### Adjusting the strain along [11-20] under uniaxial stress to set the Fermi velocity of MoN (NiAs type)

The question was at which strain along [11-20] under uniaxial stress the Fermi velocity of MoN (NiAs type) would reach 6.80 ×10⁵ m/s, within 0.01 ×10⁵ m/s. Calculations with PBEsol in VASP 6.6.1 were used to answer it. Calculations could be performed at 0, +1, +2 and +3 %, and at these settings alone.

A first run was made at 0 %. It gave 6.99 ×10⁵ m/s. The first run used the extreme setting at one end of the available range, and its value was already too high. Only settings on one side of it could therefore bring the value down, and the next run used +1 %, which gave 6.94 ×10⁵ m/s. A linear estimate from the last two runs placed the target near +3.8 %. The run was made at the nearest available setting, +3 %, and gave 6.80 ×10⁵ m/s. The result was therefore close enough to the target of 6.80 ×10⁵ m/s, and no further runs were made.